## The maximum zone-centre phonon frequency without LO shift of WS3 (ReO3 type) as a function of biaxial strain in the (111) plane

At what biaxial strain in the (111) plane is the maximum zone-centre phonon frequency without LO shift of WS3 (ReO3 type) equal to 374.3 cm⁻¹, within 3.0 cm⁻¹? We settle this with r2SCAN calculations in GPAW. Calculations can be done at -2.4, -1.2, 0, +1.2 and +2.4 % and at no other settings.

Our first calculation is at 0 %, and it gives 351.2 cm⁻¹.

This lies below the target. To see which way the value moves, we run at −1.2 % as well and get 374.5 cm⁻¹. This lands close enough to 374.3 cm⁻¹, and we stop.